I looked for the pressure at which ScZrNi3Ru3 (P-4m2) has a density of 9.60 g/cm³, allowing 0.02 g/cm³ either way, and used PBEsol in GPAW for every run. The available settings are 0, 2.5, 5 and 7.5 GPa. No runs are possible between or beyond these values.

I started at 0 GPa, which gave 9.37 g/cm³. The value so far is too low. Since pressure raises the density, I moved to 2.5 GPa, which gave 9.48 g/cm³. Following a straight line through the last two runs leads to about 5.2 GPa. The nearest available setting, 5 GPa, gave 9.59 g/cm³. Since this lies within the tolerance, no further runs were needed. The search took three runs in total.